A search among crystals that contain zirconium for a chosen formation energy

The question was which of 10 crystals that contain zirconium has a formation energy of -2.82 eV/atom, within 0.08 eV/atom. The formation energy had to be calculated with PBEsol in VASP 6.6.1 for one candidate at a time.

For each candidate, the volume per atom has been calculated previously and is given in the following table.

```
candidate             volume per atom (Å³)
Zr3Hf (P6_3/mmc)                     22.25
ZrHfCo2Ni2Si4 (C222)                 13.19
ZrHfSnPbO6 (Imm2)                    14.14
Zr2SiGeO8 (Cmmm)                     10.70
ZrTaC2 (C2/m)                        11.77
ZrHfN2O (Cm)                         11.81
Sr2Zr2Ni3O8 (I4/mmm)                 12.54
Zr2Hf3N5 (Immm)                      11.52
ZrHfAl2Ni2 (P-62m)                   15.40
ZrHfSe2S2 (C2)                       30.10
```

For crystals that contain zirconium, earlier results indicate that the formation energy is mostly higher where the volume per atom is larger. The choice of candidates followed this.

The first calculation, for Sr2Zr2Ni3O8, gave -1.99 eV/atom. As the value was too high, I moved to Zr2SiGeO8, whose volume per atom of 10.70 Å³ is smaller. It gave -2.77 eV/atom. This is the crystal I was looking for, so the search ends here.